Matching a required formation energy within crystals of space group Cmmm

Of 16 crystals of space group Cmmm, which reaches a formation energy of -0.70 eV/atom, within 0.10 eV/atom? Calculations with PBEsol in SIESTA answer this, one candidate at a time. The candidates and their known mean atomic mass are as follows.

```
candidate   mean atomic mass (u)
W2MoSe9                       98
FeNiF4                        32
TiRuS4                        46
RuSiO4                        32
Li2Ta                         65
NbMoS4                        53
Cd3SnS4                       73
CoPd                          83
ScPO4                         23
SrAg2Au3                     149
Na2YS2F                       36
HfMoS4                        67
LaWO4                         64
Fe2Ni2O                       49
TaRuO4                        58
ZrTi2TaSi4                    60
```

For crystals of space group Cmmm, earlier results link a higher mean atomic mass to a higher formation energy in most cases. The choice follows this rule. For W2MoSe9, the first candidate, the formation energy is 0.23 eV/atom. This is too high, so the next candidate has a lower mean atomic mass: HfMoS4, with 67 u. It gives -1.08 eV/atom. Drawing a straight line through the two most recent results points to a mean atomic mass of roughly 76 u. Among the candidates left, Cd3SnS4 lies closest, at 73 u, and its calculation returned -0.67 eV/atom. That is close enough to the target, and this crystal is the one looked for.